For Ti2Mo2CN (I-4m2), the pressure giving a mean nearest-neighbour distance of 2.0117 Å within 0.0010 Å is located with PET-OMat-S calculations in UPET 0.3.1. The accessible settings are limited to 0, 3, 6 and 12 GPa.

We start at 0 GPa, which gives 2.0222 Å. As pressure usually brings the atoms closer together and the result so far is too high, the search moves to 6 GPa, giving 2.0116 Å. The target is met at 6 GPa, with 2.0116 Å, after two runs. Between the runs, interpolation gives about 5.94 GPa for exactly 2.0117 Å.